For Si7Ge3 (Cm), we seek the biaxial strain in the (100) plane that yields a density of 3.079 g/cm³ to within 0.008 g/cm³, by means of GFN1-xTB calculations in tblite. No settings other than -2, -1, 0, +1 and +2 % were included in the calculations.

An initial run at 0 % yields 3.040 g/cm³. The result to date is too low. It is established that stretching a crystal usually lowers its density, so the search continues with −1 %, for which a value of 3.079 g/cm³ is obtained. The target is reproduced within the tolerance, and the search terminates at this point.